We look for the biaxial strain in the (110) plane at which the volume per atom of TiO2 (P4_2/mnm) reaches 10.7 Å³, within 0.1 Å³, using PET-MAD-S 1.6 in UPET 0.3.1. Runs can only be done at -3, -1.5, 0, +1.5 and +3 %.

First, at 0 %: 10.4 Å³.
The value so far is too low. Since stretching a crystal usually gives it more volume, the next run uses +1.5 %, which gives 10.7 Å³.
Since this falls within the tolerance, no further run is needed.